**Zr2Pb3O7 (I4/mmm) and the pressure needed for a target volume per atom**

To find where the volume per atom of Zr2Pb3O7 (I4/mmm) comes to 14.1 Å³, within 0.1 Å³, we vary the pressure and calculate each setting with r2SCAN in VASP. We can compute the crystal only at 0, 3, 6 and 12 GPa.

At 0 GPa, the calculation returns 15.2 Å³. The current value is too high. It is known that pressure lowers the volume per atom, so the search shifts to 3 GPa and finds 14.9 Å³. Fitting a straight line to the last two runs, we expect the target at about 11.0 GPa. The run at 12 GPa, the nearest setting, returns 14.1 Å³. That meets the target of 14.1 Å³ within the tolerance, so no further runs are needed.

The table that follows brings the runs together in the order in which we performed them.

```
pressure (GPa)  volume per atom (Å³)
0                               15.2
3                               14.9
12                              14.1
```